The aim is an effective electron mass of 0.568 mₑ (tolerance 0.005 mₑ) for Mo4SeS7 (P3m1), to be reached by varying the pressure. Calculations use PBE+D3(BJ) in VASP. Only the settings 0, 1, 2, 3 and 4 GPa are admissible for the calculations.

We start at 1 GPa and obtain 0.614 mₑ. Too high, but a single point leaves the direction open, so a second run follows at 0 GPa. It yields 0.646 mₑ. Drawing a straight line through the last two results points to about 2.4 GPa. The run at 2 GPa, closest to this, gives 0.582 mₑ. Right direction, insufficient step: we continue to 3 GPa and obtain 0.570 mₑ. This value falls inside the tolerance, which concludes the search.